**Adjusting thickness of a film with (110) faces to reach a target work function for LiPb (CsCl type)**

The question is which thickness of a film with (110) faces brings the work function of LiPb (CsCl type) to 3.728 eV, within 0.020 eV. It is answered by PBE calculations carried out with VASP 6.6.1. Runs are available at 7.6, 12.6, 17.6 and 22.7 Å and at no intermediate or further settings.

The run at 22.7 Å is the first and gives 3.590 eV. With the first run at the edge of the range giving too low a value, the search could only move in one direction. 12.6 Å was therefore used next and gave 3.740 eV. The result is within the tolerance, which ends the search. In total, two runs were needed.